A search over crystals of space group Cm for a chosen effective hole mass

Which of 11 crystals of space group Cm has an effective hole mass of 0.133 mₑ, give or take 0.030 mₑ? To answer this, we calculate the effective hole mass of one candidate after another, using PBE in the unnamed code.

The table below lists the minimum direct gap of every candidate, taken from earlier calculations.

| candidate | minimum direct gap (eV) |
|---|---|
| Sc3AlGa2N6 | 2.4 |
| GaIn5P6 | 0.5 |
| MgCd5S6 | 1.4 |
| MgZn5S6 | 2.2 |
| Al2GaAs2P | 1.6 |
| Zn5HgSe2S4 | 0.8 |
| Y2TaSbO8 | 3.6 |
| ZnCdGe2O4 | 1.4 |
| MgCd4Te4S | 0.8 |
| Al2B3P2N3 | 1.6 |
| Cd7HgSe2S6 | 0.6 |

We can guide the search with a trend seen in earlier results for crystals of space group Cm: where the minimum direct gap is larger, the effective hole mass is mostly larger as well.

1. The first candidate is Y2TaSbO8, and the calculation gives 2.278 mₑ.
2. Because the value is above the target, we look for a smaller minimum direct gap and take GaIn5P6 (0.5 eV). Its result is 0.115 mₑ.

This crystal is therefore the one we were looking for, and the search ends here.